Among 12 crystals that contain selenium, the one with a minimum direct gap of 0.176 eV, within 0.040 eV, was sought. The minimum direct gap was calculated for one candidate at a time at the PBE+D3 level with GPAW. All calculations were performed on geometries previously relaxed with r2SCAN+D3(BJ). Values of the mean atomic mass, available for all candidates beforehand, are collected below.

| candidate | structure | mean atomic mass (u) |
|---|---|---|
| Al8Te3Se3S2 | Pm | 56.23 |
| GaIn3Se3S | Pm | 85.39 |
| In8Te3Se3S2 | Pm | 100.15 |
| Ga7InSe8 | P3m1 | 77.17 |
| GaInSeS | R3m | 73.89 |
| In6Te2Se3S | Cm | 101.09 |
| As2Se3 | P2_1/c | 77.35 |
| BiSbTe2Se | P2_1/m | 132.98 |
| Ga8Te3Se3S2 | Pm | 77.60 |
| Ga4TeSe3 | Cm | 80.43 |
| Al6Te2Se3S | Cm | 57.17 |
| Ga6Te2Se3S | Cm | 78.54 |

Earlier results for crystals that contain selenium show that those with a higher mean atomic mass mostly have a smaller minimum direct gap. This trend was used to guide the choice of candidates. The first candidate was As2Se3, for which a minimum direct gap of 1.515 eV was obtained. The value being above the target, the next candidate was BiSbTe2Se, which has a higher mean atomic mass (132.98 u). It gave 0.199 eV. Since this result lies within the tolerance, the search was concluded with this crystal.